### Selection of a crystal by effective electron mass from crystals that contain tellurium

Among 8 crystals that contain tellurium, we search for one with an effective electron mass of 0.11 mₑ, within 0.01 mₑ. Candidates are calculated one at a time with PBEsol in GPAW 26.7.0. Earlier calculations provide the band gaps below for the candidates.

```
candidate           band gap (eV)
Mg3Cd4Te6Se (Cm)              1.2
Zn4Be2Te3Se3 (Cm)             1.3
Zn4TeSe2S (P1)                0.8
In2Sb2Te3S3 (Cm)              0.5
Mg5HgTe5S (Cm)                1.5
Cs2HgTeS (Pmc2_1)             1.7
Al3GaTe2Se2S2 (P1)            1.7
Mg2Ag4SiGeTe8 (C2)            0.4
```

Among crystals that contain tellurium, a larger band gap has mostly gone with a larger effective electron mass in earlier results. The search uses this as a guide. We start with Al3GaTe2Se2S2, which gives 0.35 mₑ. Since the value exceeds the target, Zn4TeSe2S follows, with a smaller band gap (0.8 eV) and a result of 0.11 mₑ. With the target of 0.11 mₑ met within tolerance, this crystal ends the search. In total, two runs were made.